Tuning the minimum optical phonon frequency of BN (single layer) through the strain along a shortest lattice vector under uniaxial stress

The question is at what strain along a shortest lattice vector under uniaxial stress the minimum optical phonon frequency of BN (single layer) equals 816.98 cm⁻¹, give or take 0.50 cm⁻¹. Each run is an LDA calculation in GPAW. The available settings are -2.4, -1.2, 0, +1.2 and +2.4 %, and no others.

We start at 0 % and get 819.42 cm⁻¹. That is too high. One run alone does not tell which way to go, so the next is at -2.4 %. It gives 813.60 cm⁻¹. A linear estimate from the last two points puts the target near -1.0 %. We run the closest available setting, -1.2 %, and get 816.74 cm⁻¹. That matches 816.98 cm⁻¹ within the tolerance, so no more runs are needed.